Thickness of a film with (110) faces needed for a given band gap in ZnO (zinc blende)

Target for ZnO (zinc blende): band gap of 1.24 eV, tolerance 0.02 eV. The setting varied is thickness of a film with (110) faces. Calculations use PBE in VASP. We can compute at 4.9, 6.5, 8.2 and 9.8 Å, and at no setting in between.

At 4.9 Å the result is 1.50 eV. Too high on the first run, which already used an extreme setting. The search can only continue on the opposite side. 8.2 Å gives 1.23 eV. This is within tolerance of the target, so the search ends.